The question addressed is which of 13 crystals of space group Cm has a longitudinal speed of sound of 6.482 km/s, within 0.100 km/s. The longitudinal speed of sound is calculated one candidate at a time with SevenNet-0 in SevenNet.

For each candidate, the volume per atom has been determined in earlier calculations. These values are collected in the table below.

| candidate | volume per atom (Å³) |
|---|---|
| Hf2TaNi2Si3 | 14.8 |
| MgZn2CdS4 | 22.4 |
| MgZn2CdSe4 | 26.0 |
| Mg2Zn3CdO6 | 13.1 |
| Al3Co2Ag | 13.6 |
| Al2Ga3Sb4As | 28.7 |
| Ba3Al2SnO8 | 14.4 |
| Mg3ScAl3In2O12 | 11.4 |
| MnCoB | 8.9 |
| Al8SbP7 | 21.7 |
| Mg3In2SiO8 | 11.8 |
| BaSrHfTiO6 | 13.9 |
| MgZn2CdO4 | 13.4 |

For crystals of space group Cm, it is known from earlier results that a larger volume per atom mostly goes with a lower longitudinal speed of sound. Candidates are chosen with this in mind.

A first calculation was made for Mg2Zn3CdO6, giving 5.897 km/s.

To bring the result up, a candidate with a smaller volume per atom is needed. The next calculation is for MnCoB, with a volume per atom of 8.9 Å³, and gives 6.465 km/s.

Since this crystal meets the target, it is taken as the result of the search, which required two runs.